Goal: the biaxial strain in the (11-20) plane where LiNbO3 (R3c)'s maximum zone-centre phonon frequency without LO shift comes to 886.4 cm⁻¹, within 0.5 cm⁻¹. Calculations are done with r2SCAN in the unnamed plane-wave code. We can run the calculation at -1, -0.5, 0, +0.5 and +1 % only.

At 0 %, the first run gives 889.0 cm⁻¹. The value is above the target. The direction is not yet known. A second run at +1 % gives 883.7 cm⁻¹. The last two runs give a straight line. It reaches the target at about +0.49 %. We run at +0.5 %, the nearest setting, and get 886.3 cm⁻¹. This is within the tolerance. The search ends.